## Selecting from crystals that contain nitrogen by density

One at a time, 9 crystals that contain nitrogen are calculated with LDA in VASP until one has a density of 6.65 g/cm³, within 0.30 g/cm³. The table lists the known mean atomic mass of every candidate.

| candidate | structure | mean atomic mass (u) |
|---|---|---|
| Ti2NbN3 | P-3m1 | 38 |
| Zn2SiGeN4 | Pc | 36 |
| Hf2NbCN2 | P-3m1 | 82 |
| Hf2Ti2CN | P2 | 80 |
| Li3N | P6_3/mmc | 9 |
| MoN | WC type | 55 |
| Y6GaInN8 | C2/m | 52 |
| BN | Fmm2 | 12 |
| AlBN2 | Cm | 16 |

In earlier results for crystals that contain nitrogen, mean atomic mass and density mostly rise together, a higher mean atomic mass coming with a higher density. The next candidate is chosen accordingly.

Calculated first, Hf2NbCN2 gives 12.17 g/cm³.

This is more than the target, which points toward a lower mean atomic mass. Zn2SiGeN4, with 36 u, gives 5.66 g/cm³.

A straight line through the last two results puts the target at a mean atomic mass of about 43 u. Of the crystals left, Ti2NbN3 comes nearest (38 u), and it gives 6.70 g/cm³.

That meets the target of 6.65 g/cm³, and the search stops after three runs.